## The electron affinity of films with (100) faces that contain phosphorus and the search for a match

Can one of 10 films with (100) faces that contain phosphorus reach an electron affinity of 3.2 eV? A match within 0.1 eV counts. We test candidates one after another with PBE0@PBE, run in GPAW 26.7.0. The crystal structures were relaxed beforehand with a different method, PBE. The band gap of every candidate is already known from earlier calculations. Here they are.

| candidate | crystal structure | film | band gap (eV) |
|---|---|---|---|
| Ga3As2P(100) | Imm2 | 6.0 Å | 1.7 |
| Al3Ga2As2P3(100) | Imm2 | 7.9 Å | 2.6 |
| AlGa4P5(100) | Imm2 | 3.9 Å | 3.4 |
| AlPO4(100) | I-4 | 10.2 Å | 6.4 |
| Na3PSe4(100) | P-42_1c | 11.1 Å | 3.2 |
| In5AsP4(100) | Imm2 | 8.5 Å | 2.3 |
| Al6Ga4As5P5(100) | – | 8 Å, P at the surface | 2.6 |
| Al4GaAs2P3(100) | Imm2 | 5.9 Å | 1.7 |
| AlGa2P3(100) | Cmc2_1 | 5.8 Å | 2.6 |
| SrZnPF(100) | P4/nmm | 4.0 Å | 2.8 |

Earlier results give a useful hint, at least for films with (100) faces that contain phosphorus. The band gaps and electron affinities mostly move in opposite directions. So a candidate with a larger band gap likely has a smaller electron affinity.

Ga3As2P(100) comes first. It gives 4.2 eV.

Too high. AlGa4P5(100) has a larger band gap, namely 3.4 eV, so it comes next. It gives 3.1 eV.

This crystal is the one that was sought, and the search stops.